Here the question is which of 11 crystals of space group I-42m gives a mean nearest-neighbour distance of 2.626 Å. A deviation of 0.030 Å is allowed. The mean nearest-neighbour distance is calculated candidate by candidate, using r2SCAN-L in VASP. The table below shows the known mean atomic mass of each candidate.

\begin{tabular}{lr}
\hline
candidate & mean atomic mass (u) \\
\hline
Li3NbO4 & 22 \\
CdAg2GeTe4 & 114 \\
SrLaNb2O6 & 51 \\
Mg2AlCuS4 & 33 \\
Ga2CdGeAs4 & 78 \\
CdAg2SnSe4 & 95 \\
Li3PO4 & 14 \\
Ga2CdSnAs4 & 84 \\
Li3VO4 & 17 \\
AlCd2AgS4 & 61 \\
Ga2CdPbAs4 & 95 \\
\hline
\end{tabular}

The choice is guided by earlier results. In crystals of space group I-42m, the mean atomic mass and the mean nearest-neighbour distance mostly rise together. A higher mean atomic mass points to a larger mean nearest-neighbour distance.

1. The search begins with Ga2CdGeAs4. The mean nearest-neighbour distance is 2.481 Å.
2. That is too low. So the next crystal should have a higher mean atomic mass. The choice is CdAg2SnSe4, with a mean atomic mass of 95 u. It gives 2.609 Å.

This crystal meets the target of 2.626 Å. The search is complete.